# Selecting from crystals that contain nitrogen by formation energy

Target: a formation energy of -0.9062 eV/atom within 0.0400 eV/atom, among 10 crystals that contain nitrogen. Each candidate is calculated in turn with PBE+D3(BJ) in VASP 6.6.1.

From previous calculations, the candidates have the following volumes per atom:

| candidate | volume per atom (Å³) |
|---|---|
| ScB2N3 (Cm) | 8.5 |
| Al2B4As3N3 (P3m1) | 17.6 |
| GaB3Sb2N2 (Cm) | 14.9 |
| AlB2N3 (Cm) | 9.3 |
| MgSnN2 (P-6m2) | 13.0 |
| InAlN2 (Amm2) | 13.8 |
| CdSiN2 (R3m) | 12.2 |
| AlGa2N3 (P3m1) | 10.6 |
| GaInSbN (R3m) | 21.7 |
| VWSe2N2 (P4/mmm) | 14.0 |

Previous results for crystals that contain nitrogen mostly pair a larger volume per atom with a higher formation energy, and candidates are chosen accordingly.

First candidate: VWSe2N2, -0.3882 eV/atom.

The value is above the target, so the next candidate has a smaller volume per atom. This is ScB2N3 (8.5 Å³), which gives -1.0507 eV/atom.

Linear estimate: volume per atom of about 9.7 Å³. Closest remaining candidate AlB2N3 (9.3 Å³) gives -0.9126 eV/atom.

Match found after three runs: this crystal meets -0.9062 eV/atom within tolerance.